### Finding the share of Ge replaced by Si that gives Ge (P4_32_12) a chosen volume per atom

Using Tersoff in LAMMPS 22 Jul 2025, we look for the share of Ge replaced by Si that brings the volume per atom of Ge (P4_32_12) to 20.512 Å³, within 0.100 Å³. We restrict the search to 0, 33.3, 50, 75 and 100 %, since these are the only settings at which a run is possible.

The first run, at 75 %, gives 19.246 Å³.
We fall short of the target, but one point does not tell us which way to move. A second run at 50 % gives 19.816 Å³.
A straight line through the last two runs reaches the target at about 19 %. The nearest available setting is 33.3 %, which gives 20.480 Å³.
With this value inside the tolerance, the search is complete after three runs.